# Selecting a crystal from sheets that contain iron by its work function

Among 12 sheets that contain iron, a crystal with a work function of 4.43 eV is sought, with a tolerance of 0.10 eV. Each candidate is calculated in turn, using PBEsol in VASP. For each candidate, the mean nearest-neighbour distance is available from earlier calculations. The table that follows gives these values.

| candidate | mean nearest-neighbour distance (Å) |
|---|---|
| FeCl2 | 2.42 |
| Cr2FeNiO8 | 1.88 |
| Fe2TeSe | 2.40 |
| Cd2FeO6 | 1.92 |
| V2FeO6 | 1.91 |
| VFeCl6 | 2.33 |
| NbFeSe4 | 2.42 |
| FeS | 2.15 |
| MgFeBr3Cl | 2.54 |
| FeBiSbTe4 | 2.89 |
| Zn3FeBr8 | 2.59 |
| Fe2SeS | 2.18 |

The choice of candidates rests on earlier results for sheets that contain iron. In these, the work function is mostly smaller where the mean nearest-neighbour distance is larger.

1. The search starts with FeS, which gives 4.87 eV.
2. Since the result lies above the target, a crystal with a larger mean nearest-neighbour distance is taken next: VFeCl6, at 2.33 Å, which gives 6.15 eV.
3. With VFeCl6, the search moved away from the target despite the rule of thumb. The mean nearest-neighbour distance is only part of the picture. Since the result lies above the target, a crystal with a larger mean nearest-neighbour distance is taken next: FeBiSbTe4, at 2.89 Å, which gives 4.40 eV.

The result meets the target of 4.43 eV within the tolerance. This crystal is the one sought, and the search ends after three runs.